Locating the strain along [100] under uniaxial stress at which Pb2BrClF2 (P4mm) attains a target volume per atom

For Pb2BrClF2 (P4mm), we seek the strain along [100] under uniaxial stress that yields a volume per atom of 21.55 Å³ to within 0.01 Å³, by means of PET-MAD-S 1.6 calculations in UPET. Runs are available exclusively at -3, -1.5, 0, +1.5 and +3 %, and no intermediate settings were examined.

An initial run at 0 % yields 21.60 Å³. The result to date is too high. It is established that stretching a crystal usually gives it more volume, so the search continues with −1.5 %, for which a value of 21.54 Å³ is obtained. As this matches 21.55 Å³ within the tolerance, the procedure is complete after two runs.